**Biaxial strain in the (001) plane as a control on the volume per atom of YSc4InN6 (C2/m)**

We ask at which biaxial strain in the (001) plane the volume per atom of YSc4InN6 (C2/m) reaches 12.43 Å³, within 0.02 Å³, and answer with SevenNet-0 calculations in SevenNet. Runs are available at 0, +0.8, +1.6 and +2.4 % and at no other setting.

At 0 %, the first calculation yields 12.29 Å³. It is known that stretching a crystal usually gives it more volume. As the present result is too low, the search continues with +0.8 % and finds 12.42 Å³. This falls inside the tolerance, and no further run is needed.